**Search among crystals of three elements for a given entropy at 298 K**

We seek, among 11 crystals of three elements, one whose entropy at 298 K is 53.3 J/(K·mol of atoms) within 1.0 J/(K·mol of atoms), calculating the entropy at 298 K of one candidate at a time with PET-OMAD-S in UPET. For each candidate, the volume per atom is already available from earlier calculations:

| candidate | volume per atom (Å³) |
|---|---|
| NaRhO2 (R-3m) | 10.7 |
| LuPtSb (half-Heusler) | 22.5 |
| ScAl2N3 (P3m1) | 11.7 |
| ZnCd3S4 (P-4m2) | 23.3 |
| Cd3SnSe4 (P4/mmm) | 23.3 |
| Zr3NbC4 (Pm-3m) | 12.2 |
| ZrNb2B6 (R-3m) | 9.4 |
| CaZn2As2 (P-3m1) | 20.4 |
| NaCoO2 (R-3m) | 9.3 |
| CsYTe2 (R-3m) | 37.7 |
| Rb3KBr4 (Pm-3m) | 39.0 |

For crystals of three elements, earlier results indicate that volume per atom and entropy at 298 K mostly rise together: a larger volume per atom usually means a higher entropy at 298 K. The next candidate is picked on this basis.

For Cd3SnSe4, the first candidate, the entropy at 298 K is 46.2 J/(K·mol of atoms).

Too low, so a crystal with a larger volume per atom is next: CsYTe2, with volume per atom 37.7 Å³. It gives 48.5 J/(K·mol of atoms).

The result falls short of the target. Next: Rb3KBr4, whose volume per atom is larger (39.0 Å³). Result: 53.4 J/(K·mol of atoms).

This crystal is the one sought, and the search ends.